r2SCAN+D3(BJ)-ATM calculations with the unnamed code locate the pressure giving H2C6S2I2O (P-1) a volume per atom of 15.6 Å³ (tolerance 0.1 Å³). The accessible settings are restricted to 0, 1.5, 3 and 4.5 GPa.

At 0 GPa, the result is 17.1 Å³.

With the value too high, the next step follows from physics: pressure lowers the volume per atom. Hence 3 GPa, giving 14.8 Å³.

From a straight line through the last two points, the target lies near 2.0 GPa. The run at 1.5 GPa, closest to it, yields 15.6 Å³.

With this result within tolerance, the search for 15.6 Å³ ends.